Searching crystals of space group Cm that contain antimony for a target bulk modulus

The task is to find, among 15 crystals of space group Cm that contain antimony, one with a bulk modulus of 42 GPa within 2 GPa. Candidates are calculated one after another using PET-MAD-S 1.6 in UPET 0.3.1. For each candidate the mean nearest-neighbour distance is known from earlier work, and the values are shown below.

```
candidate,mean nearest-neighbour distance (Å)
Ga2In3Sb4As,2.65
Al4InSb2As3,2.52
Ga6SbAs3N2,2.26
LaAl2GaSb4,2.71
Al2Ga3InSb6,2.67
Ga4SbAsP2,2.41
Ga2InSb2As,2.57
Al5Ga3Sb4As4,2.52
Al3In2Sb2As3,2.55
Al5Sb2As2P,2.48
Al4GaSbP4,2.40
K8Sb5P,3.19
Ga6SbN5,1.97
AlGa5Sb5P,2.56
In2SbP,2.63
```

Previous work on crystals of space group Cm that contain antimony shows that a larger mean nearest-neighbour distance mostly comes with a lower bulk modulus, which gives us a sensible order in which to try the candidates. The search begins with Al5Ga3Sb4As4, for which the result is 58 GPa. The result is above the target, so we move to a crystal with a larger mean nearest-neighbour distance. We choose Al2Ga3InSb6 (2.67 Å), which gives 48 GPa. A straight line through the last two results puts the target at a mean nearest-neighbour distance of about 2.76 Å. Of the remaining candidates, LaAl2GaSb4 comes nearest (2.71 Å), and it gives 43 GPa. This crystal meets the requirement, so no further candidates need to be checked.